How I found the biaxial strain in the (0001) plane for a chosen density in In6Sb5As (P3m1)

Here the goal is a density of 5.337 g/cm³ for In6Sb5As (P3m1), to within 0.010 g/cm³, by adjusting the biaxial strain in the (0001) plane. I did the calculations with r2SCAN in VASP 6.6.1. For this I'm restricted to runs at 0, +1, +2 and +3 %.

My first run was at 0 %, which gives 5.566 g/cm³. At this point the value is too high. Since stretching a crystal usually lowers its density, I moved to +1 %, which gave 5.495 g/cm³.

The straight line through the last two results hits the target around +3.2 %. The closest setting is +3 %, and that gives 5.340 g/cm³. This is close enough to 5.337 g/cm³, so no further runs were needed.

For reference, this is the full list of runs, in the order they were done.

| strain (%) | density (g/cm³) |
|---|---|
| 0 | 5.566 |
| 1 | 5.495 |
| 3 | 5.340 |